The aim here is to find the pressure at which the volume per atom of GeSiC2 (R3m) comes to 11.739 Å³, within 0.050 Å³. Each step is a PBE+D3(BJ) calculation run in GPAW 26.7.0. Since calculations could be done at 0, 1.5, 3 and 4.5 GPa only, the question must be answered among these values.

The search opens with a run at 4.5 GPa, which gives 11.493 Å³. Because pressure lowers the volume per atom and the current value is too low, the search moves to 3 GPa. The result there is 11.618 Å³. A linear estimate based on the last two results gives about 1.5 GPa. The closest setting available is 1.5 GPa, and there the result is 11.750 Å³. The result is therefore acceptable and no further runs are needed.